## Crystals of three elements with a given elastic constant C11

For 9 crystals of three elements, the question is which one has an elastic constant C11 of 280 GPa within 7 GPa. Runs use PBE+U with the unnamed code, one crystal at a time.

The table lists the volume per atom of every candidate, taken from earlier calculations.

| candidate | structure | volume per atom (Å³) |
|---|---|---|
| HfGeO4 | F-43m | 25.836 |
| SnSiO4 | F-43m | 22.778 |
| SiGeO4 | F-43m | 19.243 |
| HfPbO3 | cubic perovskite | 14.460 |
| SrCeO3 | P3m1 | 15.723 |
| ZrSiO4 | F-43m | 23.735 |
| TiSiO4 | F-43m | 21.013 |
| SnPbO3 | cubic perovskite | 14.020 |
| PbZrO3 | cubic perovskite | 14.674 |

Earlier results for crystals of three elements show that those with a larger volume per atom mostly have a lower elastic constant C11. This trend guides the choice of candidates, and it applies only to crystals of three elements.

The search begins with HfPbO3, whose elastic constant C11 comes out at 312 GPa.

This is too high, so a crystal with a larger volume per atom is next: PbZrO3, with 14.674 Å³. It gives 292 GPa.

The result exceeds the target. Next is SrCeO3, whose volume per atom is larger at 15.723 Å³, and it gives 174 GPa.

Search ended without a match. The results so far and the search rule place the wanted crystal at a volume per atom between 14.674 Å³ and 15.723 Å³, but none of the untried candidates falls in that range. The closest result was that of PbZrO3, at 292 GPa.